Target: a lattice parameter a of 4.0481 Å for HfPbSO2 (P4/mmm), within 0.0040 Å. The pressure is varied, and each run is calculated with PBE in CP2K. Only the settings 0, 3, 6, 9 and 12 GPa are accessible to the calculations.

We start at 0 GPa and obtain 4.1147 Å.

The current value is too high, and pressure usually shortens the lattice parameters. The search therefore moves to 3 GPa, which yields 4.0908 Å.

A straight line through the last two runs reaches the target at about 8.4 GPa. The nearest available setting, 9 GPa, gives 4.0482 Å.

This satisfies the target within tolerance, and the search ends.